Target: an in-plane stress of 4.4 GPa for Ti3NbO8 (C2/m), within 0.7 GPa. The setting to vary is the biaxial strain in the (001) plane. All runs use PET-MAD-S 1.6 in UPET 0.3.1. The search is limited to -2.4, -1.2, +1.2 and +2.4 %. Runs cannot be made at any other setting.

The first run is at -2.4 %. It gives -6.5 GPa.

So far the result is too low. Since more stretching needs more tensile stress, the search moves to -1.2 %. That run gives -3.1 GPa.

The last two runs define a straight line. It meets the target near +1.4 %. The run is made at +1.2 %, the nearest setting, and gives 3.1 GPa.

The value moved toward the target but stopped short. So the next run goes further, to +2.4 %. The result is 6.6 GPa.

Settings +1.2 % and +2.4 % are adjacent. One result lies above 4.4 GPa and the other below. Neither falls within the tolerance. The search stops here. The nearest result is 3.1 GPa, from +1.2 %. A straight-line estimate for the target is about +1.6 %.